**Finding a crystal with a given minimum direct gap among films that contain boron**

We now ask which of 12 films that contain boron has a minimum direct gap of 1.906 eV, within 0.100 eV, calculating the minimum direct gap for one candidate at a time with r2SCAN in VASP.

From earlier calculations we already know the mean nearest-neighbour distance of each candidate, as listed in the following table.

```
candidate	crystal structure	film	mean nearest-neighbour distance (Å)
Al2GaB3N6(10-10)	P31m	4.3 Å	1.5750
InBP2(11-20)	R3m	7.3 Å	2.0871
GaBN2(11-20)	P3m1	4.3 Å	1.5831
NaBF4(100)	Cmcm	10.2 Å	1.5473
Al2BAs3(010)	Imm2	22.8 Å	2.2252
BP(110)	zinc blende	11.2 Å	1.9323
B2PN(11-20)	R3m	8.7 Å	1.6326
TlBS3(010)	P2_1/c	17.6 Å	2.1616
BN(110)	zinc blende	11.5 Å	1.5294
B3P2N(100)	Imm2	9.0 Å	1.6676
AlInBSb3(010)	Cm	6.2 Å	2.4426
LiBC(11-20)	P6_3/mmc	6.9 Å	1.7281
```

Earlier results for films that contain boron show that those with a larger mean nearest-neighbour distance mostly have a smaller minimum direct gap, and this guides our choice among the candidates.

The search opens with Al2GaB3N6(10-10), whose calculated minimum direct gap is 2.470 eV.

Since the result is too high, B2PN(11-20) comes next. Its mean nearest-neighbour distance of 1.6326 Å is larger. The calculation gives 1.341 eV.

A linear estimate from the last two results places the target near a mean nearest-neighbour distance of 1.6038 Å. Among those left, GaBN2(11-20) comes closest with 1.5831 Å, and the calculation gives 1.883 eV.

The result lies close enough to the target of 1.906 eV, and this crystal is therefore the one sought.